## Density of states near the Fermi level of CuO2 (Cmcm) as a function of pressure

Calculations with LDA in SIESTA were used to find the pressure giving CuO2 (Cmcm) a density of states near the Fermi level of 0.697 states/eV per atom, within 0.010 states/eV per atom. No runs were possible between or beyond the listed settings, which were 0, 5, 10 and 20 GPa.

At 0 GPa, the first run gave 0.890 states/eV per atom. With the first run already at the end of the available settings and its result too high, only one side was left to search. The run at 10 GPa followed and gave 0.786 states/eV per atom.

The last two runs, joined by a straight line, met the target near 18.6 GPa. The next run used 20 GPa, as near as was available, and gave 0.700 states/eV per atom. The value lay within the tolerance, which ended the search.